The aim here is to find the pressure for which GeSb2S4 (I-4m2) has a volume per atom of 23.105 Å³, within 0.040 Å³, using PBE calculations in VASP 6.6.1. Runs are limited to 0, 0.5, 1, 1.5 and 2 GPa, and no intermediate settings are available.

Starting at 0.5 GPa, we obtain 23.282 Å³.
So far the value is too high. It is known that pressure lowers the volume per atom. The search therefore moves to 1.5 GPa, which gives 22.911 Å³.
A linear estimate from the last two results places the target near 0.98 GPa. We therefore run at 1 GPa, the closest available setting, and obtain 23.093 Å³.
The result is within the tolerance of the target value, so no further runs are needed.